**Selecting a crystal from crystals with the wurtzite structure by its band gap**

The task is to identify, among 14 crystals with the wurtzite structure, a crystal whose band gap equals 3.220 eV within 0.200 eV. Calculations are performed with HSE06 in VASP 6.6.1 for one candidate at a time. The crystal structures were taken from an earlier relaxation with PBEsol. The table below gives the known mean atomic mass of all candidates.

```
candidate  mean atomic mass (u)
AgCl                         72
MgTe                         76
BeSe                         44
GaP                          50
HgTe                        164
LiCl                         21
HgSe                        140
CdO                          64
CuBr                         72
CuI                          95
HgO                         108
SiC                          20
NbN                          53
CdS                          72
```

Earlier results for crystals with the wurtzite structure show that those with a higher mean atomic mass mostly have a smaller band gap, and this guides the choice of the next candidate.

For CuI, with which the search opens, the result is 2.733 eV. To raise the value toward the target, a crystal with a lower mean atomic mass is chosen next: MgTe, at 76 u, which gives 3.290 eV. With this value inside the tolerance, the crystal sought has been found, and the search ends after two runs.